Question: at which pressure does the band gap of SiO2 (P3_121) reach 6.50 eV, within 0.02 eV? We answer this with LDA calculations in PySCF. We did not relax the structures again here. They had already been relaxed with PBEsol. Runs can be done at 0, 2, 4 and 8 GPa and nowhere else. Any answer has to come from one of these settings.

We start at 0 GPa. The result is 6.12 eV. The opening run used one end of the settings. Its value is below what we want. Only the settings on one side can help now. With 4 GPa, the result is 6.34 eV. A linear estimate from the last two points puts the target near 6.9 GPa. We run 8 GPa, the closest setting. It gives 6.51 eV. At 8 GPa, the result of 6.51 eV is close enough to 6.50 eV. We stop here after three runs.